## Locating the biaxial strain in the (001) plane at which InBN2 (P-4m2) reached the desired minimum direct gap

For InBN2 (P-4m2), the aim was to find the biaxial strain in the (001) plane at which the minimum direct gap came to 0.92 eV, to within 0.01 eV. This was done by calculations with PBEsol, using SIESTA 5.4.2. Calculations could be performed at -3, -2, -1 and 0 %, and at these settings alone.

A first run was made at −2 %. It gave 0.85 eV. The value was too low. Since one run alone did not indicate the direction, a second one followed at −3 %, giving 0.80 eV. The last two runs, joined by a straight line, pointed to about −0.6 %. The next run was therefore made at −1 %, the nearest setting available, and gave 0.89 eV. A straight line through the two most recent runs met the target at roughly −0.3 %. Since 0 % was the nearest available setting, it was taken next. It gave 0.92 eV. This lay within the tolerance of the target, and the search ended there after four runs.

The runs described above are listed in the table below in the order in which they were carried out.

| strain (%) | minimum direct gap (eV) |
|---|---|
| −2 | 0.85 |
| −3 | 0.80 |
| −1 | 0.89 |
| 0 | 0.92 |